The aim here is to find the biaxial strain in the (0001) plane at which the minimum direct gap of Al3B3SbP2N3 (P31m) reaches 0.879 eV within 0.005 eV, using r2SCAN calculations in VASP. Runs are available at -0.75, 0, +0.75 and +1.5 % and at no other settings, which means the setting in question can only be one of these.

The search begins at +0.75 %, where the result is 0.844 eV. Since the value is too low and one run cannot indicate the direction, a second calculation is carried out at −0.75 %, with a result of 0.901 eV. A linear estimate from the last two results places the target near −0.17 %. The closest setting available is 0 %, where the value is 0.876 eV. The result is within the tolerance of the target, which concludes the search.

The table below lists every run described above, in the order in which it was carried out.

```
strain (%)	minimum direct gap (eV)
0.75	0.844
-0.75	0.901
0	0.876
```